## Finding a crystal with a chosen substitution energy among point defects in crystals that contain vanadium

Our task is to find, among 11 point defects in crystals that contain vanadium, a crystal with a substitution energy of 2.8 eV, within 0.1 eV. Each candidate gets its own PBE calculation in Quantum ESPRESSO. Here is the change in volume per atom for each candidate, taken from earlier calculations.

| candidate | crystal structure | defect | change in volume (%) |
|---|---|---|---|
| ZrTi2VC4 | Pmmm | Mn-doped, cell of 32 atoms | −0.08 |
| NaV2O4 | P2/m | Li-doped, cell of 28 atoms | −1.43 |
| Nb4VC2N3 | P-6m2 | Mn-doped, cell of 40 atoms | −0.62 |
| VAl3 | I4/mmm | Si-doped, cell of 36 atoms | −0.66 |
| VN | NiAs type | Al-doped, cell of 36 atoms | 0.43 |
| VO | R-3m | Cr-doped, cell of 32 atoms | 0.47 |
| VFeCoGe | F-43m | Ta-doped, cell of 32 atoms | 1.43 |
| V2CN | P4/mmm | P-doped, cell of 32 atoms | 3.76 |
| V | bcc | Mo-doped, cell of 32 atoms | 0.46 |
| VMoN2 | P-3m1 | W-doped, cell of 32 atoms | 0.10 |
| V6Ni16Si7 | Fm-3m | Sb-doped, cell of 29 atoms | 3.91 |

If we look at earlier results for point defects in crystals that contain vanadium, a larger change in volume per atom mostly comes with a higher substitution energy. We choose the next candidate with that in mind.

The first candidate is Cr-doped VO, which gives 1.0 eV. Too low. We move to a larger change in volume per atom and take P-doped V2CN, whose change in volume per atom is 3.76 %. It gives 1.7 eV. That lands too low. We choose Sb-doped V6Ni16Si7, which has a larger change in volume per atom of 3.91 %, and get 2.8 eV. This crystal fits 2.8 eV, and the search ends here after three runs.